Task: find the pressure at which the effective electron mass of LaLuMgO4 (Aem2) reaches 1.15 mₑ, within 0.01 mₑ. Calculations use PBEsol in VASP. The calculations cover 0, 2, 4 and 6 GPa. No other settings are available.

At 0 GPa, the first calculation gives 1.24 mₑ.

The first run used a setting at the end of the range. Its result was too high. Only settings on one side remain. The next run uses 2 GPa. It gives 1.20 mₑ.

The last two points, joined by a straight line, hit the target near 4.5 GPa. Next run: 4 GPa. Result: 1.17 mₑ.

A straight line through the last two runs reaches the target at about 5.3 GPa. The nearest available setting is 6 GPa. It gives 1.15 mₑ.

The target was 1.15 mₑ. This result is within the tolerance, so the search stops.